We set out to find which of 8 crystals that contain silver has a maximum atomic spin moment of 7.3 μB, within 0.1 μB, calculating the maximum atomic spin moment with r2SCAN+rVV10 in the unnamed plane-wave code for one candidate at a time.

The mean nearest-neighbour distance of each candidate is known from earlier calculations and is listed in the table below.

```
candidate,structure,mean nearest-neighbour distance (Å)
TmInAg2,Heusler,2.99
NiAgO2,R-3m,1.98
KMnAgCl6,P312,2.42
GdAg,CsCl type,3.14
Ag2ReCl6,R-3,2.40
CrAgTe2,R3m,2.72
Al2CoAg,P4/mmm,2.54
MnAg2Sn,Heusler,2.87
```

Earlier results for crystals that contain silver show that those with a larger mean nearest-neighbour distance mostly also have a larger maximum atomic spin moment, and this was used to guide the choice of candidates. The first candidate was KMnAgCl6, whose maximum atomic spin moment came out as 3.1 μB. The result was too low. We therefore chose a candidate with a larger mean nearest-neighbour distance, GdAg with 3.14 Å, and obtained 7.3 μB. This is the crystal that was sought, so the search ended here after two runs.